**Tuning the lattice parameter c of NiPtSi2 (Pmn2_1) by share of Si replaced by In**

The target is a lattice parameter c of 6.2615 Å for NiPtSi2 (Pmn2_1), with a tolerance of 0.1000 Å. The setting varied is share of Si replaced by In, and each point is calculated with PBE in CP2K 2026.2. The accessible settings are limited to 0, 6.25, 12.5 and 25 %.

A first calculation at 25 % returns 6.4771 Å.

Since the first run, at the extreme setting, came out too high, the search can only move in one direction. 6.25 % comes next and gives 5.9057 Å.

By a linear estimate, the target lies at about 17.9 %. The next run uses 12.5 %, the nearest available, and gives 5.9633 Å.

Neither 12.5 % nor 25 % gives a result within the tolerance, although the target of 6.2615 Å lies between them and no setting exists in between. The best is 25 %, with 6.4771 Å. A straight line through both results meets the target at roughly 19.8 %.